Target: lattice parameter c of Ba3ZnP2S (P4/mmm) equal to 10.696 Å, within 0.007 Å. The pressure needed is found from PBE+D3(BJ) calculations in SIESTA. Only the settings 0, 0.5, 1 and 1.5 GPa are available for calculation.

At 0.5 GPa, 10.780 Å is obtained. Result so far: too high. It is known that pressure usually shortens the lattice parameters. Accordingly, 1 GPa was run next and gave 10.734 Å.

The last two runs, joined by a straight line, put the target near 1.41 GPa. At 1.5 GPa, the nearest available setting, 10.692 Å is obtained. Result accepted: 1.5 GPa gives 10.692 Å, after three runs in all.